This section determines which biaxial strain in the (11-20) plane brings the mean nearest-neighbour distance of Zn2TeSe (P3m1) to 2.481 Å within 0.001 Å, using PBEsol in GPAW. Calculations are available only at -1.5, -1, -0.5 and 0 %.

A first calculation at 0 % yields 2.487 Å.
It is known that stretching a crystal usually moves its atoms apart. Given a result that is too high, the search continued with -1 %, which gave 2.474 Å.
A linear estimate from the last two runs places the target near -0.46 %. The closest setting that can be used is -0.5 %, and it yields 2.481 Å.
With this result inside the tolerance, the search is complete.